### A target minimum direct gap among crystals that contain fluorine

This search covers 9 crystals that contain fluorine. The goal is a minimum direct gap of 3.316 eV, within 0.200 eV. Each candidate is calculated in turn with HSEsol in VASP 6.6.1. The input structures had been relaxed with PBE.

The table below gives the known mean atomic mass of every candidate.

```
candidate	structure	mean atomic mass (u)
CsNaF2	R-3m	48.47
HgF2	fluorite	79.53
AlF3	ReO3 type	20.99
Rb2TiF6	P-3m1	36.98
NaScF4	R-3m	23.99
BaSnF4	P2_1	55.34
BaIF	P4/nmm	94.41
ScF3	ReO3 type	25.49
CaSnF4	P2_1	39.13
```

Candidates are chosen with one trend in mind. In earlier results for crystals that contain fluorine, those with a higher mean atomic mass mostly show a smaller minimum direct gap.

The first crystal tried is ScF3, with a minimum direct gap of 9.085 eV.

This is too high. So a crystal with a higher mean atomic mass is next: HgF2, with 79.53 u. It gives 2.730 eV.

This lies below the target. Next is BaSnF4, whose mean atomic mass is lower, at 55.34 u. Its result is 5.311 eV.

The search stops with no crystal found. To fit, a crystal would need a mean atomic mass of at least 55.34 u and at most 79.53 u. This follows from the results of three runs and from the rule used to pick candidates. No remaining candidate has such a mean atomic mass. The nearest value came from HgF2, which has 2.730 eV.